For HfO2 (I4_1/amd), I look for the biaxial strain in the (001) plane that brings the mean nearest-neighbour distance to 2.0183 Å, with a tolerance of 0.0020 Å. Each run is a PBE calculation in CP2K 2026.2. The settings at which I am able to carry out runs are -3, -2, -1 and 0 %.

I start with a run at 0 % and obtain 2.0569 Å. My result is too high at this point. Since stretching a crystal usually moves its atoms apart, the next setting should be −1 %. It gives 2.0433 Å. Fitting a straight line through the two latest runs, I estimate −2.8 %. At −3 %, the closest setting available, the value is 2.0182 Å. This is within the tolerance, so the search ends here.